**Selection of a crystal with a target maximum atomic spin moment from crystals that contain tellurium**

Calculations with LDA in CP2K were performed for one candidate at a time, in order to identify among 11 crystals that contain tellurium one whose maximum atomic spin moment is 2.1 μB, within 0.2 μB. Before the present calculations, all structures had been relaxed using PBE+D3(BJ). For each candidate, the density of states near the Fermi level is known from previous calculations and is shown in the table below.

```
candidate,structure,DOS within 0.2 eV of the Fermi level (states/eV per atom)
Mn2Sb2Te5,P-3m1,0.21
ScVTe4,P-6m2,0.59
ZrVTe2Se2,Pm,0.57
LaVTe2Se2,P-6m2,0.59
VMn2SbTe5,P3m1,0.61
LaVTe4,P2/m,0.85
VSn2Te3Se3,P3m1,0.89
CrMoGe2Te6,R3,1.59
VInTe3,P3m1,0.66
MnInBiTe4,R3m,0.40
Fe2TeSe,P4/nmm,0.76
```

For crystals that contain tellurium, earlier results indicate that the maximum atomic spin moment is mostly smaller where the density of states near the Fermi level is higher. This was taken into account when the candidates were chosen.

The search was begun with VSn2Te3Se3, for which 0.0 μB was obtained.

A crystal with a lower density of states near the Fermi level was needed after this low value, and MnInBiTe4, at 0.40 states/eV per atom, was calculated, giving 4.5 μB.

Drawing a straight line through the last two results gives a density of states near the Fermi level of about 0.66 states/eV per atom. Calculation of VInTe3, the nearest remaining candidate at 0.66 states/eV per atom, yielded 2.5 μB.

According to a linear estimate, a density of states near the Fermi level of about 0.71 states/eV per atom is required. The nearest candidate left is Fe2TeSe, at 0.76 states/eV per atom, which gave 2.2 μB.

This crystal was therefore identified as the one sought, after four runs.